# Progress on adjusting pressure to bring the density of Ba2TaBiS6 (Fm-3m) to a target value

We want to find the pressure at which the density of Ba2TaBiS6 (Fm-3m) comes to 5.749 g/cm³, to within 0.030 g/cm³, using PBEsol calculations in VASP. The setup allows runs at 0, 2, 4 and 8 GPa only, and nothing in between.

Our first calculation was done at 0 GPa. It gives 5.465 g/cm³. Our current value was too low. Physics helps here: pressure raises the density. That fixes the side of the next setting, 2 GPa, and the run there gave 5.616 g/cm³. A linear estimate from the two most recent runs gives about 3.8 GPa. The nearest available setting is 4 GPa, which yields 5.755 g/cm³. That result falls inside the tolerance, and the search ends after three runs.